Which of 11 crystals that contain scandium has an effective electron mass of 2.26 mₑ, within 0.04 mₑ? To find out, the effective electron mass is calculated with PBE in VASP 6.6.1, one candidate at a time.

Earlier calculations already provide the band gap of each candidate, listed in the table below.

| candidate | structure | band gap (eV) |
|---|---|---|
| Sc4InN5 | R3m | 1.80 |
| ScTaSn2O6 | Amm2 | 2.34 |
| YSc3In2N6 | Pmm2 | 1.12 |
| Sc3AlGa2N6 | P3m1 | 2.55 |
| ScTa2GaO8 | Imm2 | 2.38 |
| ScBiSb2Te4Se2 | Pm | 0.74 |
| ScH2F | P4/mmm | 2.20 |
| LaSc2AlO6 | R3 | 4.19 |
| ScTaO4 | Pbcn | 3.16 |
| Sc4ZrHfO10 | Amm2 | 4.48 |
| BaLaScO4 | I4mm | 3.04 |

Earlier results for crystals that contain scandium offer a useful guide: among them, a larger band gap mostly goes with a larger effective electron mass. That pattern shapes the choice of which candidate to try.

The calculation begins with ScTaO4 and returns 0.98 mₑ. That is too low, so the next candidate should have a larger band gap: Sc4ZrHfO10, with 4.48 eV. It gives 2.28 mₑ. Sc4ZrHfO10 meets the target with 2.28 mₑ, after two runs.